The aim is to identify, from 11 crystals of four elements, a crystal whose maximum zone-centre phonon frequency without LO shift equals 316.5 cm⁻¹ with a tolerance of 20.0 cm⁻¹. Candidates are calculated one after another with PET-OMat-S in UPET.

For each candidate, the bulk modulus is already available from earlier calculations and is reported below.

```
candidate	structure	bulk modulus (GPa)
CrWMo2N4	P3m1	295.27
HfZnGa2N4	I-42m	152.06
Sr2MnFeO6	Fm-3m	123.22
GaIn2Sb2P	P3m1	43.77
Zr2Co2SbAs	R3m	128.32
ZrHfTi4N6	P3m1	254.48
InAuTeSe	R3m	37.05
Al3In3PN5	P3m1	127.63
Hf2Ti2VSi3	Pm	139.45
Ti2Al9Ni2Cu2	P3m1	103.56
LaMnBiO	P4/nmm	43.91
```

Earlier results for crystals of four elements indicate that those with a higher bulk modulus mostly also have a higher maximum zone-centre phonon frequency without LO shift, and this trend guides the choice of candidates.

The search starts with Zr2Co2SbAs, yielding 254.3 cm⁻¹.

The result is below the target, so HfZnGa2N4, with a higher bulk modulus of 152.06 GPa, is calculated next and gives 711.2 cm⁻¹.

As this exceeds the target, a crystal with a lower bulk modulus is chosen next: Hf2Ti2VSi3, with 139.45 GPa, which gives 398.0 cm⁻¹.

On the basis of the results obtained and the rule guiding the search, the sought crystal is expected to have a bulk modulus between 128.32 GPa and 139.45 GPa. None of the remaining untested candidates falls within this interval, and the search therefore ends without a match after three runs. The closest result was obtained for Zr2Co2SbAs, at 254.3 cm⁻¹.